## Which pressure gives Ni2PtSi2Ge (Pmm2) the wanted lattice parameter a

The goal is the pressure at which Ni2PtSi2Ge (Pmm2) has a lattice parameter a of 3.27 Å, to within 0.01 Å. Runs use PET-OMat-S in UPET 0.3.1. Only the settings 0, 4, 8 and 16 GPa are available for runs.

Starting at 0 GPa, the result is 3.31 Å. The current result is too high, and pressure usually shortens the lattice parameters. The search therefore moves to 4 GPa and obtains 3.27 Å. This is within the tolerance, so the search ends.